Which biaxial strain in the (010) plane gives AlAgO2 (Pna2_1) a maximum zone-centre phonon frequency without LO shift of 873 cm⁻¹, within 2 cm⁻¹? Calculations with PBEsol in VASP 6.6.1 will tell us. The runs available to us cover -2.4, -1.2, 0, +1.2 and +2.4 %, and nothing in between.

The first run, at +2.4 %, gives 825 cm⁻¹. Look at where we started: an end of the range, and the value was already too low. Only one direction is left, so we go to +1.2 %, which gives 838 cm⁻¹. If the change were linear, the target would be at about -2.0 %. Nearest to that is -2.4 %, and the run there gives 874 cm⁻¹. That is within the tolerance, so we stop.